## Among films that contain sulfur: finding a crystal with a given minimum direct gap

The task was to find a crystal with a minimum direct gap of 2.93 eV, within 0.04 eV, among 14 films that contain sulfur. Calculations used PBE in VASP 6.6.1, one crystal after another.

Each candidate had a mean nearest-neighbour distance from previous calculations. These values are listed below.

| candidate | crystal structure | film | mean nearest-neighbour distance (Å) |
|---|---|---|---|
| ScAgS2(11-20) | R3m | 7.5 Å | 2.4356 |
| Cd3HgSe2S2(010) | Cm | 10.8 Å | 2.5658 |
| Zn4CdTeS4(010) | R3m | 8.0 Å | 2.3562 |
| AlInS3(10-10) | R-3 | 7.3 Å | 2.3225 |
| CdS(10-10) | wurtzite | 7.3 Å | 2.4868 |
| PbSnS2(10-10) | R-3m | 3.6 Å | 2.6087 |
| ZnCd2Te2S(010) | Cm | 4.4 Å | 2.4743 |
| ZnCdSeS(11-20) | P3m1 | 6.1 Å | 2.4101 |
| AlAgSeS(010) | Cc | 8.3 Å | 2.3691 |
| KSbS2(001) | C2/c | 11.9 Å | 2.6301 |
| MgCdS2(11-20) | R-3m | 11.4 Å | 2.5385 |
| ZnS2(001) | Pa-3 | 9.0 Å | 2.2085 |
| Si2SO3(001) | – | 7 Å, S at the surface | 1.6765 |
| ZnCd2SeS2(11-20) | P3m1 | 6.2 Å | 2.4409 |

The choice followed earlier results for films that contain sulfur. In these, the minimum direct gap was mostly smaller where the mean nearest-neighbour distance was larger.

ScAgS2(11-20) was calculated first. The minimum direct gap was 1.80 eV.

That was too low. So a crystal with a smaller mean nearest-neighbour distance came next: Si2SO3(001), with 1.6765 Å. It gave 2.91 eV.

That was within the tolerance, so this crystal was the one sought. No more crystals were tried.